Tuning the volume per atom of KCoF3 (P4/mmm) by strain along [001] under uniaxial stress

For KCoF3 (P4/mmm), we need the strain along [001] under uniaxial stress at which its volume per atom comes to 13.06 Å³ within 0.01 Å³. We find it with r2SCAN runs in VASP 6.6.1. Any run has to use one of -0.75, 0, +0.75 and +1.5 %.

At 0 %, the first result is 13.12 Å³.

It is known that stretching a crystal usually gives it more volume. As the current value is too high, the search moves to -0.75 % and obtains 13.06 Å³. That is close enough to the target of 13.06 Å³, and the search stops here.